Among 11 crystals of three elements, one is sought whose elastic constant C12 equals 20 GPa within 4 GPa. Each candidate is calculated in turn with PBEsol in VASP. The following table summarizes the volume per atom of the candidates, as obtained in earlier calculations.

| candidate | volume per atom (Å³) |
|---|---|
| Rb2PdBr4 (P4/mmm) | 36.3 |
| Ga2HgTe4 (I-4) | 31.3 |
| BeSnSb2 (I-42d) | 27.7 |
| Al3GaSb4 (P-4m2) | 29.2 |
| In2CdS4 (spinel) | 22.8 |
| Ga4PN3 (P-43m) | 13.3 |
| SrBi2O6 (P-31m) | 16.0 |
| TaCo2Rh (P4/mmm) | 12.5 |
| Cd2SnS3 (P-3m1) | 21.0 |
| Ga4SbAs3 (P3m1) | 24.1 |
| MgZnSe2 (P-4m2) | 24.2 |

The choice is guided by earlier results for crystals of three elements, in which a larger volume per atom was mostly accompanied by a lower elastic constant C12. The search begins with In2CdS4, and the calculation gives 65 GPa. The result lies above the target, so the search turns to BeSnSb2, whose volume per atom of 27.7 Å³ is larger. Its calculated value is 39 GPa. From the last two results, a linear estimate puts the target at a volume per atom of about 31.3 Å³. The best match among the remaining candidates is Ga2HgTe4, with 31.3 Å³. It gives 20 GPa. This crystal meets the target of 20 GPa within the tolerance, and the search ends after three runs.